The volume per atom of GaRu (CsCl type) should come to 14.317 Å³ (tolerance 0.020 Å³). The biaxial strain in the (001) plane is varied, and each setting is calculated with optB88-vdW in CP2K. The available settings are -1.5, -0.75, 0, +0.75 and +1.5 %, and no others can be run.

Starting at -0.75 %, the calculation gives 14.018 Å³. Current value too low. As stretching a crystal usually gives it more volume, 0 % is the setting to try now. It gives 14.117 Å³. On a linear estimate the target lies at about +1.52 %. The closest setting that can be run is +1.5 %: 14.323 Å³. Target reached, and the search ends after three runs.